Search over 13 crystals that contain boron for a mean nearest-neighbour distance of 2.2338 Å, to within 0.0200 Å. Calculations: PBEsol in Quantum ESPRESSO, one crystal at a time.

The table gives the mean atomic mass of every candidate, already known before the search.

```
candidate	mean atomic mass (u)
B4Sb2AsP (P-42m)	49
In3BSb4 (P-43m)	105
YPt6B2 (P6/mmm)	142
MoB (I4_1/amd)	53
Al2BP3 (Imm2)	26
NaBO2 (I-42d)	16
YRh3B (Pm-3m)	82
Mo2BC (I-4m2)	54
NbBO4 (I4_1/amd)	28
MoB4 (Immm)	28
B3PN2 (Imm2)	15
Ba2CaB2O6 (R-3m)	39
MgNi3B (Pm-3m)	42
```

Earlier results for crystals that contain boron show that those with a higher mean atomic mass mostly have a larger mean nearest-neighbour distance. Used this to choose the next candidate. Started with B3PN2. Its mean nearest-neighbour distance comes out at 1.6401 Å. Since the last result is too low, tried In3BSb4 (a higher mean atomic mass, 105 u) and got 2.5200 Å. From a linear estimate the target should lie at a mean atomic mass of about 76 u. The nearest candidate still untried is YRh3B, at 82 u, which gives 2.2472 Å. Match found: this is the crystal that was looked for. Search closed.